At which pressure does the minimum direct gap of MgZnBrN (R3m) reach 1.823 eV, within 0.005 eV? r2SCAN+D3(BJ) calculations in VASP answer this. The entries for this crystal cover 0, 0.5, 1 and 1.5 GPa and no other settings.

A first calculation at 0 GPa yields 1.786 eV. A value below the target at the end of the range leaves only one direction open. The run with 1 GPa comes next and gives 1.853 eV. A straight line through the last two runs reaches the target at about 0.55 GPa. The nearest available setting, 0.5 GPa, gives 1.820 eV. The result lies within the tolerance, and the search stops here.

All runs described above are listed below in the order in which they were made.

```
pressure (GPa)  minimum direct gap (eV)
0                                 1.786
1                                 1.853
0.5                               1.820
```